Locating a target band gap for TiO2 (P4_2/mnm) by varying the strain along [001] under uniaxial stress

To find the strain along [001] under uniaxial stress that brings the band gap of TiO2 (P4_2/mnm) to 3.181 eV within 0.004 eV, a series of G0W0@PBE calculations was run in ABINIT. The geometries used here are those obtained from an earlier relaxation with PBE. Calculations are, however, available only at -2.4, -1.6, -0.8 and 0 %, so the answer must be drawn from these settings alone.

At 0 %, the calculation yields 3.060 eV. −0.8 % is taken next, because the first run, made at the outermost setting, returned a value that was too low and so left only one direction open. The value at −0.8 % is 3.145 eV. The change was in the right sense but too small, and −1.6 %, beyond the last setting, is tried next. This yields 3.172 eV. Since the previous step fell short, the setting is advanced to −2.4 %, where the result is 3.192 eV. Although the target of 3.181 eV is bracketed by the results for −2.4 % and −1.6 %, two neighbouring settings, it is not matched within the tolerance by either. The best available is −1.6 %, at 3.172 eV. A linear estimate places the target at about −1.96 %.

The calculations just described are summarised, run by run and in the order performed, in the following table.

```
strain (%)  band gap (eV)
0                   3.060
−0.8                3.145
−1.6                3.172
−2.4                3.192
```